Si5Ge2C5 (Cm): choosing the pressure to reach a given mean nearest-neighbour distance

At what pressure does the mean nearest-neighbour distance of Si5Ge2C5 (Cm) come to 1.8751 Å, within 0.0008 Å? Calculations with PBE in the unnamed code provide the answer. I could run the calculations only at the following settings: 0, 1.5, 3 and 4.5 GPa.

A first run at 0 GPa resulted in 1.8899 Å. The last result was too high, and because pressure usually brings the atoms closer together, the following run used 3 GPa. It returned 1.8797 Å. From a straight line through the previous two runs, I estimated about 4.4 GPa. The nearest setting available was 4.5 GPa, where the value came out as 1.8746 Å. Since this value lies within the tolerance, no further runs were needed, and the search took three runs in total.

The table below collects each of these runs in chronological order.

```
pressure (GPa)  mean nearest-neighbour distance (Å)
0                                            1.8899
3                                            1.8797
4.5                                          1.8746
```